Calculations with HSE06 in the unnamed code, one candidate at a time, should find which of 11 molybdenum-doped crystals has a maximum gap near the Fermi level of 1.394 eV within 0.100 eV. The table below lists the distance to the site's neighbours of every candidate, taken from earlier calculations.

\begin{tabular}{lrrr}
\hline
candidate & crystal structure & defect & mean distance to neighbours (Å) \\
\hline
Cu2ZnSnSe4 & I-4 & Mo-doped, cell of 32 atoms & 2.443 \\
ZnS & wurtzite & Mo-doped, cell of 36 atoms & 2.376 \\
Si2N2O & Cmc2\_1 & Mo-doped, cell of 60 atoms & 1.930 \\
NbGaO4 & P2/c & Mo-doped, cell of 48 atoms & 1.968 \\
YTaO4 & C2/c & Mo-doped, cell of 24 atoms & 1.864 \\
Al2O3 & R-3c & Mo-doped, cell of 40 atoms & 2.061 \\
SrTiO3 & I4/mcm & Mo-doped, cell of 40 atoms & 1.995 \\
ScV2AgO7 & C2 & Mo-doped, cell of 33 atoms & 1.816 \\
CdSiP2 & I-42d & Mo-doped, cell of 40 atoms & 2.374 \\
SnS2 & Fd-3m & Mo-doped, cell of 48 atoms & 2.461 \\
ZnWO4 & P2/c & Mo-doped, cell of 24 atoms & 1.936 \\
\hline
\end{tabular}

The choice follows a trend from earlier results for molybdenum-doped crystals: those with a larger distance to the site's neighbours mostly have a smaller maximum gap near the Fermi level. Starting with Mo-doped SnS2, we find a maximum gap near the Fermi level of 1.122 eV. The value falls short, so the search moves to a smaller distance to the site's neighbours. Mo-doped CdSiP2, at 2.374 Å, returns 1.338 eV. With this result, the search has found the crystal it needs.